The target is a density of states near the Fermi level of 0.71 states/eV per atom, within 0.03 states/eV per atom, among 11 crystals that contain ruthenium. We evaluate the candidates singly with AM05 in Elk. We take the crystal structures as relaxed with r2SCAN and do not relax them again.

The table lists the mean atomic mass of each candidate, which is already known.

\begin{tabular}{lr}
\hline
candidate & mean atomic mass (u) \\
\hline
RuAs (Pnma) & 88.00 \\
TiTa4Ru5 (P4/mmm) & 127.70 \\
AlRu (CsCl type) & 64.03 \\
TiNb4Ru5 (P4/mmm) & 92.48 \\
RuSi (CsCl type) & 64.58 \\
TiRu5W4 (P4/mmm) & 128.86 \\
IrRuSi2 (P4/mmm) & 87.36 \\
NiRuSi2 (P4/mmm) & 53.98 \\
CoRuSi2 (P4/mmm) & 54.04 \\
NbPtRu2 (P4/mmm) & 122.53 \\
TaRu (CsCl type) & 141.01 \\
\hline
\end{tabular}

Earlier work on crystals that contain ruthenium shows the density of states near the Fermi level mostly rising together with the mean atomic mass, so candidates with a higher mean atomic mass are expected to have a higher density of states near the Fermi level.

1. We begin with NbPtRu2, which gives 0.82 states/eV per atom.
2. The result exceeds the target. We therefore pick TiNb4Ru5, whose mean atomic mass is lower at 92.48 u, and obtain 1.04 states/eV per atom.
3. The rule of thumb fails for TiNb4Ru5, whose result moves away from the target, showing that the mean atomic mass does not settle everything. The search proceeds. Since the value lies above the target, we choose a lower mean atomic mass and calculate RuSi (64.58 u), which gives 0.13 states/eV per atom.
4. From a linear estimate, the target lies at a mean atomic mass of about 82.36 u. Among the candidates left, IrRuSi2 is closest with 87.36 u, giving 0.64 states/eV per atom.
5. A linear estimate from the last two results suggests a mean atomic mass of about 90.49 u. Among those left, RuAs is nearest, at 88.00 u. Its result is 0.73 states/eV per atom.

That matches the target of 0.71 states/eV per atom, and the search stops after five runs.